Finding the biaxial strain in the (001) plane that gives ZnO2 (Pa-3) a chosen volume per atom

Sought: the biaxial strain in the (001) plane at which ZnO2 (Pa-3) has a volume per atom of 10.48 Å³, within 0.02 Å³. Calculations with PET-OMat-S in UPET. Only the settings 0, +1, +2 and +3 % are available for runs.

The first run, at +1 %, gives 10.24 Å³. Current value: too low. Because stretching a crystal usually gives it more volume, the search moves to +3 % and obtains 10.47 Å³. That matches 10.48 Å³ within tolerance, and the search stops here, after two runs.